The thickness of a film with (001) faces at which Ag2SeO4 (Fddd) reaches the wanted minimum direct gap

In this part we want to find the thickness of a film with (001) faces at which the minimum direct gap of Ag2SeO4 (Fddd) reaches 1.57 eV, within 0.02 eV. To answer this we ran calculations with r2SCAN in the unnamed plane-wave code. The runs were limited to 6.3, 9.4, 12.5 and 15.7 Å, so no other settings were available to us.

The first run, at 12.5 Å, gives 1.14 eV. That falls short of the target. To find out which direction helps, we made a second run at 9.4 Å and got 1.25 eV. Since the last step helped but did not reach the target, we continued to 6.3 Å, which gives 1.57 eV. We stopped here, since this result is within the tolerance. In total the search took three runs.